# The band gap of WMoO6 (P4mm) as a function of strain along [110] under uniaxial stress

To pin down the strain along [110] under uniaxial stress at which WMoO6 (P4mm) had a band gap of 1.414 eV, within 0.020 eV, a series of HSE06@PBE runs was made in GPAW 26.7.0. The structures used here had first been relaxed with r2SCAN. Only a fixed set of settings was available for the simulations: -2.4, -1.6, -0.8 and 0 %.

The first run, at 0 %, gave 1.801 eV. An extreme setting opened the search and produced a value above the target. The next step therefore went the only way left, to -0.8 %, where the result was 1.617 eV. A straight line through the last two runs reached the target at about -1.68 %. The nearest available setting was -1.6 %, which gave 1.481 eV. The result moved toward the target without reaching it, so the search continued to -2.4 %, which gave 1.403 eV. This matched 1.414 eV closely enough, and the search was complete. The runs, interpolated, placed exactly 1.414 eV near -2.287 %.